The aim here is to find the strain along [111] under uniaxial stress that gives CoSi (P2_13) a volume per atom of 10.78 Å³ within 0.01 Å³. All calculations were done with MACE-MPA-0 in MACE 0.3.16. Only -1, 0, +1 and +2 % can be used as settings.

The first run, at +2 %, gives 10.84 Å³. I found the value to be too high. As stretching a crystal usually gives it more volume, the next setting to try was +1 %, and it gave 10.79 Å³. This is within the tolerance of the target, so I stopped the search here.